The question is which strain along [0001] under uniaxial stress brings the volume per atom of CdSnPb2Se4 (R3m) to 26.78 Å³, within 0.02 Å³. Calculations with SCAN+rVV10 in VASP 6.6.1 answer it. Runs are possible only at -1.6, -0.8, 0, +0.8 and +1.6 %.

Run one is at +0.8 %. It gives 26.86 Å³. So far the result is too high. Since stretching a crystal usually gives it more volume, the next setting is -0.8 %. It gave 26.72 Å³.

The linear estimate from the last two runs is about -0.11 %. The closest setting on offer is 0 %. The result is 26.78 Å³. This is within the tolerance. The search ends.